# The mean nearest-neighbour distance of CdPbTeSe (R3m) as a function of pressure

To establish the pressure that gives CdPbTeSe (R3m) a mean nearest-neighbour distance of 2.9971 Å, within 0.0090 Å, a series of MACE-MPA-0 calculations is run in MACE 0.3.16. Calculations are available only at 0, 2, 4 and 8 GPa.

Initially, a run is made at 0 GPa. It returns 3.0128 Å. So far the result is too high. It is known that pressure usually brings the atoms closer together. The search therefore moves to 4 GPa, and the result there is 2.9354 Å. With the target enclosed by the runs at 0 GPa and 4 GPa, the next calculation is placed between them, at 2 GPa. It yields 2.9696 Å. The results for 0 GPa and 2 GPa, two neighbouring settings, enclose the target of 2.9971 Å, and no setting between them is available. Neither result is within the tolerance. The closer one is 0 GPa, with 3.0128 Å, and a straight-line estimate reaches the target at about 0.7 GPa.

The table below summarises every run described above, in the sequence in which it was performed.

```
pressure (GPa)  mean nearest-neighbour distance (Å)
0                                            3.0128
4                                            2.9354
2                                            2.9696
```